# Selecting one of the crystals of four elements by its elastic constant C33

One at a time, candidates from 11 crystals of four elements are calculated with PET-OMAD-S in UPET, until one shows an elastic constant C33 of 89 GPa within 10 GPa. Earlier calculations provide the volume per atom for all candidates, shown in the table.

\begin{tabular}{lr}
\hline
candidate & volume per atom (Å³) \\
\hline
Zr3VC2N2 (R3m) & 11.312 \\
Ag4BN2Cl (P4/mmm) & 15.407 \\
Ga2InBiP2 (P3m1) & 25.363 \\
Ta2W3C2N3 (P3m1) & 10.421 \\
Cs2ScTlCl6 (P4/mmm) & 32.219 \\
Sc2AlGaSe6 (R3) & 22.251 \\
Mg2Zn2CdSe5 (I-4m2) & 24.962 \\
YSc2InN4 (R-3m) & 12.262 \\
TiTaNbAl5 (P4/mmm) & 15.991 \\
TiNiRuSi2 (I-4m2) & 13.709 \\
Zn7CdTe2S6 (P3m1) & 21.973 \\
\hline
\end{tabular}

The choice is guided by a trend seen in earlier results for crystals of four elements: those with a larger volume per atom mostly show a lower elastic constant C33.

1. First, Zn7CdTe2S6 is calculated. Its elastic constant C33 is 120 GPa.
2. The result is above the target. The next candidate, Mg2Zn2CdSe5, has a larger volume per atom of 24.962 Å³ and gives 70 GPa.
3. The result is below the target. The next candidate, Sc2AlGaSe6, has a smaller volume per atom of 22.251 Å³ and gives 109 GPa.

The search ended without a match. Judging by the results so far and the rule that guided the search, the wanted crystal should have a volume per atom between 22.251 Å³ and 24.962 Å³, but none of the untried candidates falls in that range. The closest result was that of Mg2Zn2CdSe5, at 70 GPa.